Calculations with PBEsol in VASP serve to determine the biaxial strain in the (010) plane at which SnS (Pnma) reaches a maximum zone-centre phonon frequency without LO shift of 276.4 cm⁻¹, within 0.4 cm⁻¹. The accessible settings are limited to -2.4, -1.6, -0.8 and 0 %, and no intermediate values can be run.

At -2.4 %, the first run gives 284.5 cm⁻¹. With the first run at the end of the available range and its result too high, all remaining candidates lie on one side. -1.6 % is tried next and gives 281.2 cm⁻¹. The last two runs, joined by a straight line, put the target near -0.44 %. -0.8 % is the closest available setting and gives 278.5 cm⁻¹. Using a straight line through the last two runs, the estimate is about -0.18 %. The nearest setting, 0 %, yields 276.3 cm⁻¹. This meets the target of 276.4 cm⁻¹ within the tolerance, and no further runs are needed after four runs.